Screening crystals that contain titanium for a chosen density of states near the Fermi level

Out of 15 crystals that contain titanium, we wanted the one whose density of states near the Fermi level is 1.084 states/eV per atom, give or take 0.030 states/eV per atom. Each candidate was calculated in turn with PBEsol, using VASP 6.6.1. Earlier calculations give the mean nearest-neighbour distance for every candidate, listed here:

```
candidate     structure  mean nearest-neighbour distance (Å)
TiNiTe4            P2/m                               2.6309
Ca2TiTaO6          I4/m                               2.0683
TiVO4              Cmmm                               1.9203
Ti4Ge3C           P-43m                               2.1719
TiNbAl2Ru4       P4/mmm                               2.6256
TiTa               Pmmn                               2.7401
Ti2WSi2Ge4           C2                               2.5835
Ti2SiSn            Pmmm                               2.7377
HfTi3Si4             Pm                               2.4922
TiMo2              Fmmm                               2.6702
TiAgPdSi          F-43m                               2.6814
Sc3TiO6           P-62m                               1.9538
TiNbAl3IrRu4       Amm2                               2.5576
CaTiMn4Si4         C2/m                               2.3985
ZrTi2TaSi4           Pm                               2.5002
```

Earlier results for crystals that contain titanium show that those with a larger mean nearest-neighbour distance mostly have a higher density of states near the Fermi level. That gives a sensible way to choose which candidate to try.

The search begins with Sc3TiO6. Its density of states near the Fermi level is 0.481 states/eV per atom.

The result is below the target. I therefore moved to a crystal with a larger mean nearest-neighbour distance, namely TiNbAl2Ru4 (2.6256 Å), which gives 0.622 states/eV per atom.

The value is too low. Going to a larger mean nearest-neighbour distance leads to TiTa at 2.7401 Å, which gives 1.088 states/eV per atom.

That is close enough to 1.084 states/eV per atom, so the search stops with this crystal.